For TaAsTe4 (Cmmm), we search for the pressure that brings the lattice parameter c to 3.96 Å. A result within 0.01 Å counts as a match. The method is PBE, and the program is GPAW 26.7.0. Only the following settings are possible for the runs: 0, 0.5, 1 and 2 GPa.

The first result, at 0 GPa, is 3.98 Å. The result was too high, so the setting had to change. From physics, pressure usually shortens the lattice parameters. This points to 1 GPa, which gave 3.94 Å. The last two runs give a linear estimate of about 0.50 GPa. The nearest available setting is 0.5 GPa. It gives 3.96 Å. This is within the tolerance of the target, so the search ends.